Among 13 crystals of three elements, one with a minimum direct gap of 3.418 eV, within 0.070 eV, is sought. Each candidate gets a separate HSE06@PBE calculation in GPAW 26.7.0. All calculations use structures previously relaxed with PBE+D3(BJ). Known mean atomic masses of the candidates:

| candidate | mean atomic mass (u) |
|---|---|
| Zn2AsBr (P2) | 71 |
| Ga4N3Cl3 (Cm) | 43 |
| MgSn5O6 (P4mm) | 59 |
| BeSnS2 (Cm) | 48 |
| Cd2I3Cl (R-3m) | 107 |
| GaAgBr4 (C2/m) | 83 |
| HfPtSe4 (C2/m) | 115 |
| In8Se5S3 (Pm) | 88 |
| Bi4Sb2Te9 (C2/m) | 149 |
| GaIn3Se4 (P2_1/m) | 91 |
| Ga2PBr (R3m) | 63 |
| WMo3S8 (Pmm2) | 61 |
| BiSeCl (Pnma) | 108 |

Within crystals of three elements, earlier results indicate that the minimum direct gap is mostly smaller where the mean atomic mass is higher. This guides which candidate comes next.

1. Candidate one is BiSeCl, at 2.416 eV.
2. Since the result lies below the target, Zn2AsBr comes next, with a lower mean atomic mass of 71 u. Its value is 1.216 eV.
3. Contrary to the rule, the result for Zn2AsBr is further from the target. Other factors besides the mean atomic mass play a part, and the search proceeds. Since the result lies below the target, BeSnS2 comes next, with a lower mean atomic mass of 48 u. Its value is 2.885 eV.
4. A lower mean atomic mass should raise the result, so Ga4N3Cl3 (43 u) follows and gives 3.438 eV.

This is the crystal the search was looking for.